# Target elastic constant C11 in crystals that contain lutetium

Using CHGNet 0.3.0 in the chgnet package, the elastic constant C11 is calculated for candidates from 9 crystals that contain lutetium in turn until one lies within 8 GPa of 77 GPa. The table lists the mean nearest-neighbour distance of each candidate, taken from earlier calculations.

```
candidate	structure	mean nearest-neighbour distance (Å)
Lu2C	R-3m	2.4089
Lu2O3	R-3	2.1778
LuIn3	Cu3Au type	3.2585
Lu2O3	P-3m1	2.2200
LuMg3	Cu3Au type	3.2649
LuMg	CsCl type	3.2310
NaLuCo4O8	F-43m	1.9705
LuZn	CsCl type	3.0327
LuCrFeO4	R3m	2.0488
```

The candidates are crystals that contain lutetium. For such crystals that contain lutetium, earlier results link a larger mean nearest-neighbour distance with a lower elastic constant C11 in most cases. The choice relies on this link. LuMg3 is calculated first and gives 56 GPa. Since the value is below the target, a crystal with a smaller mean nearest-neighbour distance is chosen next. This is LuZn (3.0327 Å), which gives 76 GPa. With this result the target of 77 GPa is met, and the search stops after two runs.